I looked for a crystal with a density of states near the Fermi level of 0.918 states/eV per atom, within 0.030 states/eV per atom, among 12 crystals that contain titanium, working through them one at a time with PBEsol in VASP 6.6.1. From earlier calculations, the volume per atom of each candidate is already known, as the table below shows.

| candidate | structure | volume per atom (Å³) |
|---|---|---|
| TiCo2IrSi4 | Pm | 12.318 |
| HfTi2C3 | I4/mmm | 10.763 |
| TiInRh2 | Heusler | 15.283 |
| NaTi2O4 | Imm2 | 11.983 |
| TiCu4Mo | F-43m | 12.764 |
| Ti2VSi | P4/mmm | 14.212 |
| TiAl2 | P-3m1 | 16.288 |
| Ti6FeTeS | P-6 | 15.334 |
| TiTaCu2Ag | I4mm | 14.617 |
| TiAgPdSi | F-43m | 14.842 |
| Ti4CrAlN2 | P-6m2 | 12.505 |
| HfTi3N4 | C2/m | 9.877 |

For crystals that contain titanium, earlier results show the volume per atom and density of states near the Fermi level mostly rise together: where the volume per atom is larger, the density of states near the Fermi level is mostly higher as well. That guided the choice.

1. The search began with HfTi2C3, at 0.142 states/eV per atom.
2. To bring the value up, the next candidate needed a larger volume per atom, so I took TiInRh2 (15.283 Å³), which gave 0.931 states/eV per atom.

That matches 0.918 states/eV per atom, so this crystal is the one the search was after.